## Locating a target value of density among crystals of space group P4/mmm

Which of 12 crystals of space group P4/mmm has a density of 10.784 g/cm³ within 0.200 g/cm³? To answer this, candidates were calculated one after another using PET-OMat-S as implemented in UPET 0.3.1.

The following table gives the known mean atomic mass for every candidate.

| candidate | mean atomic mass (u) |
|---|---|
| InAg6Sn | 110 |
| Sr2HfCrO6 | 50 |
| MgCoNi2C | 43 |
| SnPbSe2 | 121 |
| Al4NiPd | 46 |
| Co9Ni2Pt | 70 |
| Zr2HfTiN4 | 58 |
| Co5Ni2Pt3 | 100 |
| MgIn | 70 |
| Al4NiCu3 | 45 |
| HfTaSi2 | 104 |
| Mn6PtOsN2 | 74 |

For crystals of space group P4/mmm, earlier calculations indicate that the density is mostly higher where the mean atomic mass is higher. This relation informed the order in which candidates were examined. The calculation for Co5Ni2Pt3, the first candidate, gives 13.338 g/cm³. Being above the target, this result points to a lower mean atomic mass. Mn6PtOsN2, with 74 u, was therefore calculated next and gives 10.704 g/cm³. The search thus ends with this crystal, whose value agrees with the target of 10.784 g/cm³ within the tolerance.